Finding a crystal with the right band gap among films that contain bismuth

We have 14 films that contain bismuth and want the one whose band gap is 1.964 eV, within 0.040 eV. Each candidate gets its own PBE calculation in GPAW, one after another.

From earlier calculations we already know the mean nearest-neighbour distance of each candidate, which is listed here:

```
candidate            crystal structure                     film  mean nearest-neighbour distance (Å)
InBiO3(100)                       Pnma                   12.2 Å                                2.169
Al2BiAs(11-20)                     R3m                    8.6 Å                                2.550
Au3Bi(100)                        Pmmn                   11.6 Å                                2.906
Na2Bi2TeS3(010)                     Cm                   10.4 Å                                2.712
BaLiBi(10-10)                    P-62m                   14.5 Å                                3.240
Al3Ga3Bi2SbAs3(010)                 Cm                   12.8 Å                                2.551
Bi2Se3(001)                       Pnma                   17.1 Å                                2.779
Bi3Sb(010)                          Cm                    6.8 Å                                2.945
Al3Cu5Bi2(110)                       –  10 Å, Bi at the surface                                2.591
ZrInCuBi(100)                   P4/nmm                    6.3 Å                                2.865
Bi2TeO2(101)                    I4/mmm                   11.5 Å                                2.416
AgBiS(010)                        Pnma                    4.4 Å                                2.458
GaInBiI(10-10)                  P6_3mc                    4.4 Å                                2.866
TaNbBi2(010)                      Imm2                    3.9 Å                                2.814
```

We lean on earlier results for films that contain bismuth here, which show that those with a larger mean nearest-neighbour distance mostly have a smaller band gap.

The first candidate is Al3Cu5Bi2(110), with a band gap of 0.000 eV. The value is too low. The next choice is therefore InBiO3(100), which has a smaller mean nearest-neighbour distance of 2.169 Å, and its result is 1.949 eV. This is the one we wanted, and the search ends after two runs.